# Crystals of space group F-43m screened by maximum zone-centre phonon frequency without LO shift

Which of 14 crystals of space group F-43m has a maximum zone-centre phonon frequency without LO shift of 759.6 cm⁻¹, within 30.0 cm⁻¹? We calculate the maximum zone-centre phonon frequency without LO shift with SevenNet-0 in SevenNet, one candidate at a time.

First, the mean nearest-neighbour distance of every candidate. Earlier calculations give these values:

```json
[
  {"candidate": "TiNiCu2", "mean nearest-neighbour distance (Å)": 2.54},
  {"candidate": "InCu4Au", "mean nearest-neighbour distance (Å)": 2.62},
  {"candidate": "MgPt4Sn", "mean nearest-neighbour distance (Å)": 2.82},
  {"candidate": "AlNiCu2", "mean nearest-neighbour distance (Å)": 2.50},
  {"candidate": "ScZrCo4", "mean nearest-neighbour distance (Å)": 2.57},
  {"candidate": "BaMgCdTeO6", "mean nearest-neighbour distance (Å)": 2.14},
  {"candidate": "TaNbW2", "mean nearest-neighbour distance (Å)": 2.81},
  {"candidate": "LaTiRuSnO6", "mean nearest-neighbour distance (Å)": 2.13},
  {"candidate": "NbCo4W", "mean nearest-neighbour distance (Å)": 2.50},
  {"candidate": "MgAl4CdO8", "mean nearest-neighbour distance (Å)": 1.96},
  {"candidate": "CaZrHfPbO6", "mean nearest-neighbour distance (Å)": 2.24},
  {"candidate": "HfGe5N8", "mean nearest-neighbour distance (Å)": 1.99},
  {"candidate": "NbCo4Mo", "mean nearest-neighbour distance (Å)": 2.50},
  {"candidate": "BaNaTiBiO6", "mean nearest-neighbour distance (Å)": 2.18}
]
```

Earlier results give us a rule of thumb for crystals of space group F-43m. When the mean nearest-neighbour distance is larger, the maximum zone-centre phonon frequency without LO shift is mostly lower. This guides which candidate we try.

1. We begin with HfGe5N8 and get 891.2 cm⁻¹.
2. This is too high, so we go to a crystal with a larger mean nearest-neighbour distance. That is BaMgCdTeO6, with 2.14 Å. Its result is 738.6 cm⁻¹.

The search is over after two runs: this crystal is the one we were looking for.